We ask at which pressure the density of AlBPN (P3m1) reaches 3.13 g/cm³, within 0.01 g/cm³, and answer this with PBEsol calculations in Quantum ESPRESSO. Runs are available at 0, 2, 4 and 8 GPa and at no other settings.

The first run, at 0 GPa, gives 3.01 g/cm³. The value so far is too low. Since pressure raises the density, the next run moved to 4 GPa, which gave 3.07 g/cm³. Following a straight line through the two most recent runs, we expect the target around 8.0 GPa. At 8 GPa, the nearest available setting, we obtain 3.14 g/cm³. This is within the tolerance of the target value, so the search ends here after three runs.